The goal is the biaxial strain in the (0001) plane at which MoP (NiAs type) has a strain normal to the plane of 0.8 %, to within 0.2 %. Each run uses PET-OMat-S in UPET. Only -2, -1, +1 and +2 % are open to calculation.

At +1 %, the result is −0.9 %.
Current value: too low. Because a crystal that is stretched in a plane usually gets thinner across it, we move to −2 %. Result: 1.9 %.
By a linear estimate, the target lies at about −0.8 %. The closest available setting is −1 %, and it gives 0.9 %.
That is within the tolerance, so no further run is needed. Total: three runs.